Search for a target Young's modulus among crystals of space group P-6

Among 9 crystals of space group P-6, we searched for one with a Young's modulus of 127.03 GPa to within 10.00 GPa. Each candidate was calculated in turn with PET-OMat-S as implemented in UPET. For each candidate, the mean nearest-neighbour distance has been calculated previously. The values are collected below.

```
candidate,mean nearest-neighbour distance (Å)
Ca3Ag3Sb2P,2.873
Ru3Mo3SiGe2,2.482
Mg5Co9P7,2.297
TaNbVN3,2.059
TiPt6Si2,2.518
Mn3Co3AsP2,2.303
TaNbCN,2.113
La3Mg3Ga2Tl,3.062
Ir3Mo3SiGe2,2.452
```

The search is guided by a trend seen in earlier results for crystals of space group P-6. In these, a larger mean nearest-neighbour distance is mostly accompanied by a lower Young's modulus. For the first candidate, TaNbVN3, the Young's modulus came out as 360.83 GPa. To lower the result, the next candidate needed a larger mean nearest-neighbour distance. Ca3Ag3Sb2P, with 2.873 Å, gave 74.65 GPa. The value was too low. The next candidate, TiPt6Si2, has a smaller mean nearest-neighbour distance of 2.518 Å, and it gave 120.74 GPa. It is therefore the crystal that was looked for. The search required three runs.